The share of Ga replaced by Al at which Ga2AsN (P-4m2) attains a prescribed mean nearest-neighbour distance

The question is at which share of Ga replaced by Al the mean nearest-neighbour distance of Ga2AsN (P-4m2) reaches 2.099 Å, within 0.003 Å. It is answered by calculations with PBEsol in VASP. At settings other than 0, 25, 50, 75 and 100 %, no runs could be done.

At 100 %, the first calculation yields 2.081 Å. The value from the first run is too low, and that run used the extreme setting. Accordingly, the search continues on the one remaining side with 50 %, which gives 2.093 Å. By a linear estimate based on the last two runs, the target lies at about 25 %. The next run is therefore at 25 %, with the result 2.100 Å. This lies within the tolerance, and the search ends after three runs.

The runs described above are listed below in the order in which they were carried out.

| share replaced (%) | mean nearest-neighbour distance (Å) |
|---|---|
| 100 | 2.081 |
| 50 | 2.093 |
| 25 | 2.100 |